Locating a desired ionisation energy among films that contain antimony

Using r2SCAN in VASP, the ionisation energy was computed candidate by candidate to find, among 12 films that contain antimony, one at 5.07 eV within 0.02 eV. Prior to these calculations, the structures were relaxed with PBEsol.

The following table lists the candidates together with their band gap, taken from earlier calculations.

| candidate | crystal structure | film | band gap (eV) |
|---|---|---|---|
| Al2SbP(110) | – | 9 Å, P at the surface | 1.03 |
| GaBSb2(11-20) | R3m | 4.0 Å | 1.11 |
| AlGaSbAs(11-20) | P3m1 | 8.4 Å | 1.42 |
| In2SbN(11-20) | R3m | 3.9 Å | 1.23 |
| AlSb(110) | – | 9 Å, Sb at the surface | 0.90 |
| InBSbP(11-20) | P3m1 | 7.8 Å | 0.98 |
| Ga5SbAs4(11-20) | R3m | 4.1 Å | 1.66 |
| Ga3In3SbAs5(100) | – | 12 Å, Sb at the surface | 1.33 |
| HgGeSb2(11-20) | R3m | 4.5 Å | 0.56 |
| LiSbTe2(10-10) | P-3m1 | 14.8 Å | 1.00 |
| Ga2In3SbAs4(100) | Imm2 | 8.5 Å | 1.06 |
| PtSb2(001) | Pa-3 | 12.9 Å | 0.19 |

The selection relied on a trend observed earlier for films that contain antimony: where the band gap was larger, the ionisation energy was mostly higher as well.

1. The calculation for HgGeSb2(11-20), the first candidate, yielded 4.99 eV.
2. To raise the result, we selected AlSb(110), whose band gap of 0.90 eV was larger, and obtained 5.08 eV.

This crystal was therefore identified as the one sought, and the search ended after two runs.